### Biaxial strain in the (001) plane as a means to set the volume per atom of TiH (P4_2/mmc)

At which biaxial strain in the (001) plane does the volume per atom of TiH (P4_2/mmc) come to 9.831 Å³, within 0.020 Å³? This is answered with PBEsol in Quantum ESPRESSO. The available runs are limited to -1.5, 0, +1.5 and +3 %.

The first run, at 0 %, gives 9.668 Å³. The result so far is too low. Since stretching a crystal usually gives it more volume, the next setting is +3 %. It gives 9.967 Å³.

By a linear estimate from the last two runs, the target lies at about +1.6 %. The next run is at +1.5 %, the closest setting. It gives 9.826 Å³. This lies close enough to the target of 9.831 Å³. The search stops after three runs.